This search looks for the strain along [001] under uniaxial stress at which the mean nearest-neighbour distance of W2Si3Ge (Pm) equals 2.5827 Å within 0.0050 Å. Each run is a PBEsol calculation in VASP 6.6.1. The workflow only runs at a fixed set of settings, so I can choose among -3, -1.5, 0, +1.5 and +3 % and no other values.

My first run is at +3 % and gives 2.6065 Å. The value so far is too high. Since stretching a crystal usually moves its atoms apart, I moved to 0 %, which gave 2.5952 Å. Drawing a straight line through the last two points, I expect the target at about -3.3 %. The run at -3 %, the nearest setting, gives 2.5357 Å. I choose -1.5 %, between -3 % and 0 %, because the target lies between their results. This gives 2.5714 Å. Between the neighbouring settings -1.5 % and 0 % the result passes 2.5827 Å, but it lands within the tolerance at neither. The nearest result is 2.5714 Å, at -1.5 %. A straight-line estimate places the target at about -0.8 %.